The aim is to find, among 10 crystals that contain zinc, a crystal whose formation energy is -0.3628 eV/atom within 0.0700 eV/atom. Each candidate is calculated in turn with r2SCAN in VASP.

Each candidate's mean nearest-neighbour distance is known from earlier calculations and appears in the following table.

<table>
<tr><th>candidate</th><th>mean nearest-neighbour distance (Å)</th></tr>
<tr><td>Zn5Te4Se (Cm)</td><td>2.5726</td></tr>
<tr><td>CaZn10Cd (P6/mmm)</td><td>2.6632</td></tr>
<tr><td>Na6ZnSn2 (C2/m)</td><td>2.9626</td></tr>
<tr><td>ZnSiN2 (R3m)</td><td>1.7747</td></tr>
<tr><td>Zr10ZnCdPb6 (P-31m)</td><td>2.9113</td></tr>
<tr><td>ZnSn2S3 (P-3m1)</td><td>2.7460</td></tr>
<tr><td>Zn4Si3GeN8 (P-4)</td><td>1.8275</td></tr>
<tr><td>ZnHgPbS3 (C2)</td><td>2.4864</td></tr>
<tr><td>Mg2ZnCdO4 (P4/mmm)</td><td>2.2014</td></tr>
<tr><td>MgZn4O5 (I-4m2)</td><td>1.9718</td></tr>
</table>

Earlier results for crystals that contain zinc link mean nearest-neighbour distance and formation energy: where the mean nearest-neighbour distance is larger, the formation energy is mostly higher. This rule guides the search.

First up is ZnSiN2, with a result of -0.6692 eV/atom. The value falls short, so the next candidate has a larger mean nearest-neighbour distance: MgZn4O5 (1.9718 Å), giving -1.9042 eV/atom. With MgZn4O5, the result moves away from the target despite its mean nearest-neighbour distance. The rule of thumb is only a guide, and the search continues. Since the value is too low, Na6ZnSn2 follows, with its larger mean nearest-neighbour distance of 2.9626 Å. The result is -0.2299 eV/atom. A linear estimate puts the target near a mean nearest-neighbour distance of 2.8840 Å, so Zr10ZnCdPb6, the nearest remaining at 2.9113 Å, comes next. The result is -0.3995 eV/atom. It is therefore the crystal that was sought, and no further candidates need checking.